A target Young's modulus sought across crystals that contain gallium

The aim is to identify, among 11 crystals that contain gallium, a crystal whose Young's modulus is 42.68 GPa to within 5.00 GPa. Candidates are calculated one after another with MACE-MPA-0+D3(BJ) using MACE 0.3.16. For reference, the volumes per atom of the candidates, taken from earlier calculations, are as follows.

```
candidate     structure  volume per atom (Å³)
Ga3InCd2O8         R-3m                  12.2
Al2GaIn3N6         P3m1                  13.2
GaIn4Sb2As3          Cm                  29.7
Al2GaInP4         P-4m2                  21.5
GaIn3Se2S2         P3m1                  27.2
Ga2BiN3            P3m1                  13.8
GaAlSb2            P3m1                  28.8
Al6Ga2Te3Se5         Pm                  26.6
MgScGaO4            R3m                  11.4
AlGa2N3            P3m1                  11.1
AlGa5As6           C222                  22.8
```

Earlier results for crystals that contain gallium show that those with a larger volume per atom mostly have a lower Young's modulus. This guides the choice of the next candidate. The search starts with Al2GaIn3N6, which gives 156.28 GPa. The value is above the target. Next comes a crystal with a larger volume per atom: GaIn3Se2S2, at 27.2 Å³. Its result is 44.57 GPa. The result is close enough to 42.68 GPa, so this is the crystal that was looked for. The search took two runs.